At which pressure does the density of TiWCN (R3m) come to 10.639 g/cm³, within 0.020 g/cm³? Calculations with PBE in GPAW answer this. Calculations can be run only at the following settings: 0, 3, 6 and 12 GPa.

A first run at 6 GPa gives 10.735 g/cm³.

With the result too high, the choice of the next setting follows from the fact that pressure raises the density. Running 0 GPa gives 10.531 g/cm³.

A straight line through the last two runs reaches the target at about 3.2 GPa. The nearest available setting is 3 GPa, which gives 10.635 g/cm³.

With this result inside the tolerance, the search for 10.639 g/cm³ is complete after three runs.

The table below lists every run described above, in the order in which they were carried out.

| pressure (GPa) | density (g/cm³) |
|---|---|
| 6 | 10.735 |
| 0 | 10.531 |
| 3 | 10.635 |